For MgAl2S4 (Pnma), we search for the biaxial strain in the (010) plane that yields a volume per atom of 19.529 Å³, allowing a deviation of 0.030 Å³. Each trial is a calculation with PBEsol in VASP. In answering it, we can draw only on calculations at 0, +0.75, +1.5 and +2.25 %, the settings at which runs are possible.

A first calculation at 0 % returns 18.948 Å³. The result up to this point is too low. It is known that stretching a crystal usually gives it more volume, so the setting has to be shifted accordingly, and with +0.75 % the calculation gives 19.134 Å³. The linear estimate based on the two most recent runs is about +2.34 %. Since +2.25 % is the nearest setting available, we calculate there and find 19.529 Å³. Since this is within the tolerance, no further runs are needed, and the search ends after three runs.